Targeting a given effective hole mass within crystals of space group I-42m

To find a crystal with an effective hole mass of 0.397 mₑ within 0.050 mₑ among 12 crystals of space group I-42m, candidates are calculated one after another with PBEsol in VASP.

Earlier calculations give the minimum direct gap of each candidate, listed in the table below.

| candidate | minimum direct gap (eV) |
|---|---|
| MgZn3Se4 | 1.517 |
| B4AsP3 | 1.246 |
| CaSc2ZrO6 | 2.668 |
| CdAg2SiS4 | 1.032 |
| Zr3HfS8 | 1.009 |
| Zn2AgBO4 | 1.244 |
| AlCd2AgTe4 | 0.860 |
| BaCaZr2O6 | 3.726 |
| ZrTi3O8 | 2.538 |
| TiCdCu2Te4 | 0.428 |
| NaScHf2O6 | 3.258 |
| Na2CaSiO4 | 4.426 |

The choice is guided by earlier results for crystals of space group I-42m: in these, a larger minimum direct gap mostly comes with a larger effective hole mass.

ZrTi3O8 comes first and gives 1.396 mₑ. With the result above the target, the search moves to a smaller minimum direct gap and takes Zn2AgBO4 (1.244 eV), which gives 1.420 mₑ. Against the rule of thumb, the value for Zn2AgBO4 is further from the target than before. The minimum direct gap is therefore not all that counts, and further candidates follow. The next candidate, AlCd2AgTe4, has a smaller minimum direct gap of 0.860 eV, chosen because the last result was too high. Its result is 0.226 mₑ. Joining the last two points by a straight line gives about 0.915 eV as the minimum direct gap for the target. Among those left, Zr3HfS8 at 1.009 eV is nearest, with a result of 0.404 mₑ. With this result the crystal sought is found, and no further candidates are examined.